Which of the crystals of three elements has the wanted volume per atom

The question was which of these 9 crystals of three elements has a volume per atom of 34.14 Å³, give or take 0.60 Å³. I ran the candidates one by one with PBE in VASP.

For guidance I used the mean atomic mass, which is known for all of them:

| candidate | structure | mean atomic mass (u) |
|---|---|---|
| SbSeBr3 | Cmmm | 88.1 |
| InHgSe | P4/mmm | 131.5 |
| SrHfSn3 | cubic perovskite | 124.4 |
| AuBiCl4 | F-43m | 91.3 |
| TbIr2P | P4/mmm | 143.6 |
| YGeF5 | F-43m | 36.6 |
| CaAl4O | P-6m2 | 27.3 |
| Zn3Se2S | P3m1 | 64.4 |
| CsBe3Ag | Pm-3m | 53.6 |

I chose by mean atomic mass. In earlier results for crystals of three elements, crystals with a higher mean atomic mass mostly have a larger volume per atom.

1. I started with CsBe3Ag, which gave 20.83 Å³.
2. The result was below the target. So I went to a higher mean atomic mass and chose SrHfSn3 (124.4 u). That gave 34.12 Å³.

That matches 34.14 Å³ within the tolerance. This is the one. It took two runs.